At which biaxial strain in the (010) plane does the volume per atom of W3MoS8 (Imm2) come to 16.512 Å³, within 0.040 Å³? I settle this with SevenNet-0+D3(BJ) calculations in SevenNet 0.13.0. I can run the calculations only at the following settings: -3, -2, -1 and 0 %.

The first run, at 0 %, gives 17.270 Å³. The result so far is too high. Since stretching a crystal usually gives it more volume, I move to −1 %, which gives 16.996 Å³. A straight line through the last two runs reaches the target at about −2.8 %. The nearest available setting is −3 %, which gives 16.532 Å³. That meets the target of 16.512 Å³ within the tolerance, and the search ends after three runs.